Tuning the volume per atom of LaAlO3 (cubic perovskite) by adjusting the biaxial strain in the (001) plane

The target is a volume per atom of 10.636 Å³ for LaAlO3 (cubic perovskite), to within 0.020 Å³. Runs with LDA in the unnamed code at different values of the biaxial strain in the (001) plane are used to locate it. We were able to run the calculations at 0, +0.75, +1.5 and +2.25 %, and at no other settings.

Starting at 0 %, we obtain 10.447 Å³. Because stretching a crystal usually gives it more volume, a result that is too low tells us which side of the range to try next. We therefore choose +1.5 % and obtain 10.649 Å³. This is within the tolerance, and the search ends with two runs in total. For reference, interpolation between the runs gives about +1.403 % as the setting for exactly 10.636 Å³.